**Screening films that contain arsenic for a target ionisation energy**

We search 13 films that contain arsenic for an ionisation energy of 4.92 eV, allowing a deviation of 0.03 eV. The calculations, one candidate at a time, use PBEsol in the unnamed code.

The table below lists the mean nearest-neighbour distance of every candidate, taken from earlier calculations.

```
candidate           crystal structure                     film  mean nearest-neighbour distance (Å)
GaInAs2(11-20)                    R3m                    4.2 Å                                2.453
Al4GaAs5(010)                      Cm                    6.0 Å                                2.442
AlIn2Sb2As(11-20)                P3m1                    6.6 Å                                2.651
Al3AsP2(010)                     Imm2                   11.7 Å                                2.360
AlGaIn2As4(010)                    Cm                    8.3 Å                                2.488
Al2GaIn2As5(11-20)                R3m                    8.3 Å                                2.491
AlGa4InAs2P4(010)                  Cm                   17.8 Å                                2.379
In5AsP3N(010)                    Imm2                    6.1 Å                                2.428
Be5Sn5Sb6As4(110)                   –  11 Å, As at the surface                                2.437
Al2In3As2P3(11-20)                R3m                    4.1 Å                                2.406
CdGeAsP(11-20)                    R3m                    4.1 Å                                2.359
Ga4SbAsP2(010)                     Cm                    4.0 Å                                2.350
Ga2In3As3P2(11-20)                R3m                    8.2 Å                                2.463
```

The choice of candidates is guided by earlier results for films that contain arsenic, in which a larger mean nearest-neighbour distance mostly comes with a lower ionisation energy. We start with AlGaIn2As4(010), whose ionisation energy comes out as 5.06 eV. Because the value is above the target, we look for a larger mean nearest-neighbour distance and take Al2GaIn2As5(11-20) (2.491 Å). Its result is 5.14 eV. Against our expectation, the result for Al2GaIn2As5(11-20) moved away from the target, a reminder that the mean nearest-neighbour distance is only a rough guide. The search continues. Because the value is above the target, we look for a larger mean nearest-neighbour distance and take AlIn2Sb2As(11-20) (2.651 Å). Its result is 4.90 eV. That makes this crystal the one sought, and no further candidates need to be checked.